This search looked for a crystal among 14 crystals that contain palladium whose degree of spin polarisation near the Fermi level was 30.49 % to within 2.00 %. Each candidate was calculated separately with LDA in SIESTA.

The following values of volume per atom, one per candidate, came from earlier calculations.

| candidate | structure | volume per atom (Å³) |
|---|---|---|
| MnCoPd2 | C2/m | 12.9 |
| CoNiPd2 | P3m1 | 12.3 |
| Co3Pd | Pmm2 | 11.2 |
| CoNi2Pd | P2/m | 11.2 |
| MnPdTe2Se2 | P2/m | 21.7 |
| Ni3Pd | Pmm2 | 11.3 |
| FePd | R-3m | 12.8 |
| MnPd | CsCl type | 13.6 |
| Fe2PdPt | Pmmm | 12.9 |
| CoNiPd2 | Pmmm | 12.2 |
| CoNi2Pd | R3m | 11.2 |
| FePdTe2Se2 | P2/m | 20.9 |
| FeHgPd2O4 | C2/m | 12.4 |
| NiPd | R-3m | 12.3 |

Earlier results for crystals that contain palladium showed that those with a larger volume per atom mostly had a lower degree of spin polarisation near the Fermi level. This guided the choice of candidates. For the first candidate, Co3Pd, the calculated degree of spin polarisation near the Fermi level was 61.68 %. Being too high, the value called for a crystal with a larger volume per atom. MnPd, at 13.6 Å³, was chosen and gave 48.06 %. The result was above the target, so the next candidate had a larger volume per atom. This was FePdTe2Se2 (20.9 Å³), which gave 49.56 %. Against the rule of thumb, the value for FePdTe2Se2 lay further from the target, so volume per atom was not all that counted. More candidates followed. Since the last result exceeded the target, MnPdTe2Se2 was tried next, as its volume per atom of 21.7 Å³ was larger. It gave 30.67 %. With a result within the tolerance around the target of 30.49 %, this crystal was taken as the match after four runs.